## Tuning the change in volume per atom of MgCdSn2S4 (Cmmm) by pressure

The pressure required for MgCdSn2S4 (Cmmm) to have a change in volume per atom of -7.3 %, within a tolerance of 0.3 %, is found through a series of PET-OMAD-S calculations in UPET. Calculations are available only at the settings 2, 4, 6 and 8 GPa.

The opening run is made at 4 GPa and gives -5.2 %. The value is above the target, but one result cannot show how the setting should change. A second run at 6 GPa gives -7.4 %. This value lies within the tolerance of the target, so the search stops here. An interpolation between the runs gives about 5.91 GPa for a value of precisely -7.3 %.